Among 10 crystals of two elements, one with a volume per atom of 9.8 Å³, within 0.6 Å³, was sought. The volume per atom was calculated for one candidate at a time with the unnamed plane-wave code at the PBE level. The table below gives the previously known mean atomic mass of each candidate.

```
candidate   structure  mean atomic mass (u)
Mg5Te             R32                 41.52
Mg8H             Imm2                 21.72
Ta3Cr      Cu3Au type                148.71
Li2Si3          P-3m1                 19.63
TiO3             Pmmn                 23.97
B3N             P-4m2                 11.61
Ga3Sb           Im-3m                 82.73
RuB5           P6/mmm                 25.85
CoCl3       ReO3 type                 41.32
MoSi2          P4/mmm                 50.71
```

The selection is guided by earlier results for crystals of two elements, in which a higher mean atomic mass mostly went with a larger volume per atom. A first calculation for Ga3Sb gave 22.6 Å³. A result above the target was obtained, so B3N was selected, having a lower mean atomic mass of 11.61 u. The calculation gave 6.7 Å³. A linear estimate from the last two results indicated a mean atomic mass of about 25.48 u. The nearest remaining candidate, RuB5 (25.85 u), yielded 9.9 Å³. The target of 9.8 Å³ is thus met within the tolerance, and the search is concluded after three runs.